### Finding which of the crystals of space group Cmcm reach a wanted volume per atom

Here 13 crystals of space group Cmcm are screened for a volume per atom of 18.55 Å³, within 0.70 Å³. The volume per atom of each candidate is computed separately with PET-OMat-S in UPET.

Each candidate's mean atomic mass is already available. The values are given below.

| candidate | mean atomic mass (u) |
|---|---|
| K2PdAs2 | 66.9 |
| SrLaFeO4 | 49.5 |
| Zr3Te2Se | 101.3 |
| LuSi | 101.5 |
| ZrNi | 75.0 |
| FeB | 33.3 |
| AgCl | 71.7 |
| LaMnSi2 | 62.5 |
| MnSO4 | 25.2 |
| CoNi2Si6 | 38.3 |
| SrPb | 147.4 |
| MgBi2 | 147.4 |
| SrPdS2O | 54.8 |

Earlier results for crystals of space group Cmcm point to a relation between mean atomic mass and volume per atom. A higher mean atomic mass mostly comes with a larger volume per atom. The search is guided by this relation. The search starts with K2PdAs2, which gives 29.28 Å³. Since the result is too high, MnSO4 is chosen next for its lower mean atomic mass of 25.2 u. It yields 12.63 Å³. Line through the last two results: mean atomic mass ≈ 40.0 u. Nearest candidate left is CoNi2Si6 at 38.3 u. It gives 13.04 Å³. Being below the target, this calls for a candidate with a higher mean atomic mass. LaMnSi2, at 62.5 u, gives 18.56 Å³. This value is within the tolerance. The search thus ends after four runs with this crystal.